The density of AlGaIn2N4 (Cm) was to be brought to 5.748 g/cm³, within 0.010 g/cm³, by choice of the biaxial strain in the (001) plane. The runs used PBE in SIESTA. No runs were possible between or beyond the listed settings, which were -1, 0, +1 and +2 %.

The search began at 0 %, which gave 5.819 g/cm³. Because stretching a crystal usually lowers its density and the value so far was too high, the setting +2 % was tried next. It gave 5.688 g/cm³. A linear estimate from the last two runs put the target at about +1.1 %. The run was made at +1 %, the nearest available, and gave 5.752 g/cm³. The value lay within the tolerance, which ended the search.

A record of all runs, in the order in which they were performed, is given below.

```
strain (%)  density (g/cm³)
0                     5.819
2                     5.688
1                     5.752
```